I wanted to find, among 11 crystals that contain cadmium, one with a band gap of 1.91 eV give or take 0.10 eV. Each candidate was calculated in turn with HSE06 in VASP. For the structures I used PBEsol relaxations done in advance, with a different method from the one used here. The table below gives the known mean atomic mass of each candidate.

| candidate | structure | mean atomic mass (u) |
|---|---|---|
| Cd4Pt | Ccce | 128.94 |
| CdSnS2 | R-3m | 73.81 |
| Cd2PbSe3 | I-4m2 | 111.49 |
| MgCd2Se2S | Cmc2_1 | 73.19 |
| Zn3CdHgS5 | R3m | 66.94 |
| Ga2CdS4 | spinel | 54.30 |
| CdPbS2 | Pmn2_1 | 95.93 |
| HgCdSe2 | P-4m2 | 117.74 |
| Cd5HgSe6 | P-3m1 | 103.04 |
| CdSn3Pb2Te6 | P4/mmm | 137.38 |
| HfCdO3 | R3c | 67.78 |

In earlier results for crystals that contain cadmium, the ones with a higher mean atomic mass mostly had a smaller band gap, which is what I used here.

1. The first candidate is Cd5HgSe6, and its band gap comes out as 0.00 eV.
2. That is too low. The next candidate has a lower mean atomic mass. It is Zn3CdHgS5, at 66.94 u, and it gives 1.85 eV.

That matches 1.91 eV, so this is the crystal I was after, found in two runs.